Calculations with Stillinger-Weber, run in LAMMPS, were used to find the pressure that brings the lattice parameter a of Zn2TeSe (P3m1) to 4.0874 Å, allowing a deviation of 0.0040 Å. Calculations for this entry are available only at 0, 2, 4, 6 and 8 GPa.

At 4 GPa, the starting point, the calculation yields 4.1083 Å. So far the result is too high. It is known that pressure usually shortens the lattice parameters, so 8 GPa is the natural next step, and it gives 4.0724 Å. A linear estimate from the last two results puts the target near 6.3 GPa, so the next run is at 6 GPa, the closest setting available, and gives 4.0894 Å. With this the result falls inside the tolerance, so no further runs are needed.